**Search over biaxial strain in the (010) plane for a chosen volume per atom of Ge13Sn (Cm)**

The question is which biaxial strain in the (010) plane brings the volume per atom of Ge13Sn (Cm) to 23.7 Å³, within 0.1 Å³. Each run uses PBE in GPAW. Runs can be made at -3, -2, -1 and 0 % and at no other settings.

The first run, at 0 %, gives 24.8 Å³.

The value so far is too high. Since stretching a crystal usually gives it more volume, the next run uses -1 %, which gives 24.4 Å³.

A linear estimate from the last two runs puts the target near -2.7 %. The closest setting, -3 %, yields 23.7 Å³.

That is close enough to 23.7 Å³, within tolerance, so no further run is made.